Log: screening crystals of three elements by band gap

Question for this entry: which of the 11 crystals of three elements reaches a band gap of 0.95 eV (within 0.20 eV)? Each candidate gets its own PBE+D3(BJ) calculation in Quantum ESPRESSO 7.5. Geometries: relaxed earlier with PBEsol, then kept fixed for these calculations.

Candidates with their mean atomic mass, known in advance:

| candidate | structure | mean atomic mass (u) |
|---|---|---|
| K3Br2Cl | P3m1 | 52.09 |
| RbLiAu2 | P4/mmm | 121.59 |
| Ag3Cl2F | I4/mmm | 68.92 |
| In5P3N2 | Imm2 | 69.50 |
| Si3GeO8 | Pmmm | 23.74 |
| GaAlP2 | P3m1 | 39.66 |
| AlInSe3 | R32 | 75.74 |
| CuAu2Sn3 | P-3m1 | 135.60 |
| CuAuSn2 | Pnnm | 124.48 |
| Al2InAs3 | P3m1 | 65.59 |
| Al3InN4 | P3m1 | 31.47 |

Previous results for crystals of three elements link a higher mean atomic mass with a smaller band gap in most cases, and I choose the next candidate with that in mind.

Starting with RbLiAu2, I get a band gap of 0.00 eV. That is too low, so next is a crystal with a lower mean atomic mass: AlInSe3, at 75.74 u. It gives 0.16 eV. The result is below the target, so I picked K3Br2Cl, with a lower mean atomic mass of 52.09 u. Result: 4.43 eV. The last two results point, along a straight line, to a mean atomic mass near 71.36 u. I ran In5P3N2, whose mean atomic mass is 69.50 u, and got 0.00 eV. By a straight line through the last two points, the target lies at a mean atomic mass of about 65.77 u. Of the candidates left, Al2InAs3 is closest with 65.59 u. It gives 0.87 eV. That matches 0.95 eV within tolerance, so I have my crystal.